Target: a minimum direct gap of 1.32 eV for CaRh2O4 (spinel), within 0.01 eV. Parameter: strain along [111] under uniaxial stress. Method: PBE in GPAW 26.7.0. Runs are limited to 0, +1.5, +3 and +4.5 %.

A first calculation at +1.5 % yields 1.28 eV. The value lies below the target. To fix the direction, a further run at +4.5 % is made. It gives 1.20 eV. The linear estimate is 0.0 %. The next run is therefore at 0 %, and it gives 1.32 eV. This meets the target of 1.32 eV within the tolerance, and the search stops here.

A complete list of the runs, in order of execution, follows.

```
strain (%)  minimum direct gap (eV)
1.5                            1.28
4.5                            1.20
0                              1.32
```